Searching crystals that contain lead for a target minimum direct gap

I searched 13 crystals that contain lead for a minimum direct gap of 0.8 eV, allowing 0.1 eV either way, calculating one candidate at a time with PBEsol in FLEUR MaX-R8.1. I took the crystal structures as relaxed with r2SCAN and did not relax them again.

Here are the candidates with their mean atomic mass, which I had before the search.

| candidate | structure | mean atomic mass (u) |
|---|---|---|
| CsPbI3 | cubic perovskite | 144.16 |
| Pb2SeS | P-4m2 | 131.36 |
| HfAl2PbO6 | I-42m | 53.56 |
| Ba2TiPbO6 | Fm-3m | 62.57 |
| SrPt2PbO6 | P-6m2 | 78.10 |
| Ca2ZrPbO6 | Fm-3m | 47.46 |
| Pb2TeS | Cm | 143.51 |
| PbTeO3 | P2_1/m | 76.56 |
| Pb3TeSe2 | Immm | 151.19 |
| BaPb3O4 | I4mm | 102.87 |
| ZrSn2PbO6 | Fm-3m | 63.18 |
| Pb3TeSe2 | P-3m1 | 151.19 |
| Pb3Te2Se | P-3m1 | 159.30 |

For crystals that contain lead, the earlier data suggest a pattern: the mean atomic mass and the minimum direct gap mostly move in opposite directions. So when I needed a smaller minimum direct gap, I looked at candidates with a higher mean atomic mass. The first candidate was HfAl2PbO6. Its minimum direct gap came out as 3.4 eV. Too high. I picked Pb3Te2Se next, with a higher mean atomic mass of 159.30 u, and obtained 0.6 eV. The result was below the target, so the next run was Pb3TeSe2 (Immm), with its lower mean atomic mass of 151.19 u. It gave 0.3 eV. Against the rule of thumb, Pb3TeSe2 (Immm) took the value further from the target. The mean atomic mass evidently does not decide everything, but I continued the search. Since the result was too low, the next candidate needed a lower mean atomic mass. I chose Pb2SeS, with 131.36 u, and got 0.9 eV. The value is close enough to 0.8 eV, so this crystal is the one I wanted, found after four runs.